Search over biaxial strain in the (0001) plane for a chosen density of ZnSiN2 (R3m)

At which biaxial strain in the (0001) plane does the density of ZnSiN2 (R3m) reach 5.01 g/cm³, within 0.01 g/cm³? I answer this with PET-MAD-S 1.6 calculations in UPET. Calculations can be run at -2.4, -1.6, -0.8 and 0 %, but not at values in between or beyond these.

At 0 %, the first calculation yields 4.83 g/cm³. At this point the result was too low. It is known that stretching a crystal usually lowers its density, so the next run used -0.8 % and gave 4.89 g/cm³. Drawing a straight line through the last two points, I expect the target at about -2.40 %. The run at -2.4 %, the nearest setting, gives 5.01 g/cm³. That is within the tolerance, so the search stops here.

The following table gives the complete sequence of runs, in the order I ran them.

```
strain (%),density (g/cm³)
0,4.83
-0.8,4.89
-2.4,5.01
```